We determine the biaxial strain in the (0001) plane for which the minimum direct gap of WMoSe4 (P-6m2) equals 1.08 eV within 0.02 eV, and we do so by running LDA calculations in PySCF 2.15.1. The calculations use crystal structures that we relax beforehand with rev-vdW-DF2. We can only run the calculations at -2, -1, 0, +1 and +2 %.

The first run, at 0 %, gives 1.26 eV.

We are above the target but cannot yet tell which way to go, so we run at −1 % as well. This gives 1.37 eV.

We fit a straight line to the last two runs and find the target at roughly +1.6 %. Running at +2 %, the nearest available setting, gives 1.07 eV.

Since the value is within the tolerance, the search ends.